**Searching crystals of space group I4/mmm for a given maximum zone-centre phonon frequency without LO shift**

Which of 15 crystals of space group I4/mmm has a maximum zone-centre phonon frequency without LO shift of 781.1 cm⁻¹, within 20.0 cm⁻¹? The maximum zone-centre phonon frequency without LO shift is calculated with PBEsol in VASP, one candidate at a time.

Known values of the mean nearest-neighbour distance, from earlier calculations:

| candidate | mean nearest-neighbour distance (Å) |
|---|---|
| Zr2TaP3 | 2.554 |
| CuAuSn | 2.667 |
| CeCu2Si2 | 2.507 |
| Sr2MoO4 | 2.120 |
| Nb2VCN2 | 2.100 |
| NiMo2 | 2.630 |
| InNi3 | 2.577 |
| CsN2 | 1.784 |
| Na3Cl2F | 2.480 |
| Y2BiO2 | 2.471 |
| ZrTi2Si2 | 2.521 |
| Ti2N2O | 1.880 |
| Au3Pd | 2.835 |
| BaAg2S2 | 2.764 |
| LuAg2 | 2.946 |

Earlier results for crystals of space group I4/mmm show that those with a larger mean nearest-neighbour distance mostly have a lower maximum zone-centre phonon frequency without LO shift. This guides the choice of candidate.

The search starts with Y2BiO2, which gives 537.3 cm⁻¹.

That is too low, so the next candidate has a smaller mean nearest-neighbour distance: Sr2MoO4, at 2.120 Å. It gives 700.2 cm⁻¹.

By a straight line through the two latest results, the target lies near a mean nearest-neighbour distance of 1.946 Å. Ti2N2O, at 1.880 Å, is nearest and gives 773.1 cm⁻¹.

This crystal meets the target of 781.1 cm⁻¹, and the search ends after three runs.